Finding the number of layers that gives Ge2SeS (Pmc2_1) a chosen band gap

The question is which number of layers brings the band gap of Ge2SeS (Pmc2_1) to 1.14 eV, within 0.03 eV. Runs with rev-vdW-DF2 in Quantum ESPRESSO are used to find it. The calculations are available only at the following settings: 1, 2, 3 and 4 layers.

A first calculation is made at 1 layer. It yields 1.34 eV.

The first run was made at an extreme setting. Its result was too high. This left only the settings on one side as candidates. The next choice was 3 layers, which gave 0.94 eV.

The target lies between the results at 1 layer and 3 layers. The next run is therefore at 2 layers, between the two. It gives 1.14 eV.

This result lies within the tolerance, so the search ends here.